For BaCaTi2O6 (Pmm2), we search for the biaxial strain in the (100) plane that gives a mean nearest-neighbour distance of 2.0227 Å within 0.0020 Å. The runs use MACE-MPA-0 in MACE. Calculations are available only at -2.4, -1.2, 0, +1.2 and +2.4 %.

Run one uses -1.2 % and gives 2.0386 Å. This exceeds the target. A single run gives no direction. At +1.2 %, the result is 2.0223 Å. It matches the target of 2.0227 Å within the tolerance. No further runs are needed. Interpolated, the setting for exactly 2.0227 Å is about +1.14 %.